Target volume per atom of Si5GeN8 (R-3m): scan over pressure

The aim was to find the pressure at which the volume per atom of Si5GeN8 (R-3m) reached 8.984 Å³, within 0.010 Å³. This was answered with GFN1-xTB calculations in tblite 0.8.0. The set of settings was fixed in advance at 0, 1.5, 3 and 6 GPa, so runs could be made at these values only.

The run at 0 GPa came first and gave 9.203 Å³. The result up to this point was too high, and pressure lowers the volume per atom. The search therefore went on with 1.5 GPa, which gave 9.144 Å³. From the last two runs, a linear estimate pointed to about 5.6 GPa. At 6 GPa, the nearest setting available, the result was 8.980 Å³. This was within the tolerance, and the search ended after three runs.

A record of all runs, in the order in which they were performed, is given below.

\begin{tabular}{lr}
\hline
pressure (GPa) & volume per atom (Å³) \\
\hline
0 & 9.203 \\
1.5 & 9.144 \\
6 & 8.980 \\
\hline
\end{tabular}